In this example we had 13 crystals that contain sodium and wanted to find one with a band gap of 2.505 eV, within 0.080 eV. We calculated the band gap with LDA in VASP 6.6.1, one candidate at a time. The following table shows the volume per atom for each candidate, taken from earlier calculations.

```
candidate           volume per atom (Å³)
BaNaNb2O6 (P4/mmm)                12.956
NaAlSeS (R3m)                     24.459
NaLaSn2O6 (Fm-3m)                 12.769
NaSn2As2 (R-3m)                   24.653
NaCaHfNbO6 (F-43m)                12.572
NaSiSn (P4/nmm)                   25.382
KNa2BN2 (I4/mmm)                  14.339
NaICl2 (R-3m)                     27.282
NaYSe2 (R-3m)                     23.999
CsNa4 (Immm)                      43.910
Na2MgZn (P6_3/mmc)                23.562
NaIO4 (I4_1/a)                    12.775
NaTlO2 (R-3m)                     12.929
```

We used a trend seen in earlier results for crystals that contain sodium: those with a larger volume per atom mostly had a smaller band gap. This guided which candidate we picked. We began with NaSiSn and obtained a band gap of 0.000 eV. Since the value was too low, the next candidate needed a smaller volume per atom. We took NaLaSn2O6 (12.769 Å³), which gave 1.937 eV. The result was below the target. We therefore picked NaCaHfNbO6, with a smaller volume per atom of 12.572 Å³, and got 2.493 eV. This crystal met the target of 2.505 eV within the tolerance, so we stopped.